We want to find the biaxial strain in the (001) plane at which Ta3NbN4O4 (Cm) has a mean nearest-neighbour distance of 1.9444 Å, give or take 0.0020 Å. To get there we run PBEsol calculations in VASP. The settings we can run are 0, +1, +2 and +3 %, and those are the only ones available to us.

A first run at 0 % gives 1.9414 Å. Here the physics tells us where to go: stretching a crystal usually moves its atoms apart. Our value is too low, so we step to +1 % and get 1.9493 Å. The target lies between the results for 0 % and +1 %, which are neighbouring settings, but neither result is within the tolerance. The closest is 0 %, with 1.9414 Å. A straight line between the two results reaches 1.9444 Å at about +0.4 %.